Tuning the effective hole mass of W4Te3Se5 (Cm) through the strain along [010] under uniaxial stress

The goal is to find the strain along [010] under uniaxial stress at which the effective hole mass of W4Te3Se5 (Cm) comes to 0.948 mₑ, give or take 0.005 mₑ. The tool for this is r2SCAN+D3(BJ), run in VASP 6.6.1. The calculations could be run only at 0, +1.2, +2.4 and +3.6 %.

At +2.4 %, the first calculation yields 0.915 mₑ.

So far the value is too low. To learn which way to move, we also run at 0 %. That gives 0.982 mₑ.

Following a straight line through the last two points leads to about +1.2 %. The nearest setting on offer is +1.2 %, and it yields 0.948 mₑ.

This meets the target closely enough, and the search ends.